Screening crystals that contain sulfur by minimum direct gap

Using RPBE+U in VASP 6.6.1, we calculate the minimum direct gap of 8 crystals that contain sulfur one at a time until one comes to 3.2 eV, within 0.1 eV. The geometries were not relaxed in this step, but earlier with PBE.

Each candidate comes with a known mean atomic mass, as listed below.

\begin{tabular}{lr}
\hline
candidate & mean atomic mass (u) \\
\hline
Zn3Se2S (P6\_3mc) & 64.4 \\
CdS (R3m) & 72.2 \\
NaAgH2S2 (Pccm) & 32.8 \\
ZnS (R3m) & 48.7 \\
NaLiH2S2 (Pccm) & 16.0 \\
NaCuH2S2 (Pccm) & 25.4 \\
MgS (R3m) & 28.2 \\
KNaH2S2 (Pccm) & 21.4 \\
\hline
\end{tabular}

To choose the next candidate, we rely on a trend seen in earlier results for crystals that contain sulfur: a higher mean atomic mass mostly comes with a smaller minimum direct gap.

The first candidate is NaCuH2S2, and its minimum direct gap comes out as 2.4 eV.

To bring the result up, we choose NaLiH2S2, whose mean atomic mass is lower at 16.0 u. The calculation gives 3.7 eV.

A straight line through the last two results puts the target at a mean atomic mass of about 19.6 u. Of the candidates left, KNaH2S2 comes nearest (21.4 u), and it gives 3.2 eV.

The value agrees with the target within the tolerance, and the search is complete after three runs.